We want the strain along [001] under uniaxial stress at which the minimum direct gap of BaCdAsF (P4/nmm) comes to 2.492 eV, give or take 0.007 eV, and we are finding it with PBE0@PBE in GPAW 26.7.0. Before these calculations, we relaxed all structures with PBEsol. We can carry out the calculations at 0, +1, +2 and +3 %, and at no other settings.

At 0 %, the starting point, the result is 2.359 eV. A value that is too low from the very end of the range narrows things down to one side. Our next run therefore used +1 %, and it returned 2.405 eV. Following a straight line through the last two runs, the target should be near +2.9 %. At +3 %, the nearest setting available, we get 2.493 eV. With that inside the tolerance, we can stop. The search used three runs altogether.